Using MACE 0.3.16 with MACE-MPA-0, runs for GaAs (zinc blende) at different values of biaxial strain in the (110) plane are made until the strain normal to the plane comes within 0.10 % of 1.39 %. Available settings for the runs: -2, -1, +1 and +2 %, and no others.

Run 1, at −1 %, comes out at 0.69 %.

With the value too low and the fact that a crystal that is stretched in a plane usually gets thinner across it, −2 % is the next setting to run. It yields 1.44 %.

Close enough to 1.39 %. Done after two runs.

By interpolation, the setting for exactly 1.39 % is about −1.93 %.